The question addressed here was at which thickness of a hydrogen-capped film with (110) faces the band gap of SiGe (zinc blende) would equal 1.001 eV to within 0.040 eV. It was answered with LDA calculations in VASP 6.6.1. The geometries used here were taken from earlier relaxations with PBEsol. The grid of settings comprised 5.9, 9.8, 13.7 and 17.6 Å only.

A first calculation was made at 17.6 Å and gave 0.738 eV. A value that was too low came from the first run, which used an extreme setting. The remaining settings all lay on one side, so 13.7 Å was taken next, with a result of 0.822 eV. The last step had moved in the right direction but not far enough, so the next run was made further on, at 5.9 Å. It gave 1.440 eV. The target was bracketed by 5.9 Å and 13.7 Å, and a run at 9.8 Å in between gave 0.984 eV. The result met the target of 1.001 eV within the tolerance, so no further runs were made.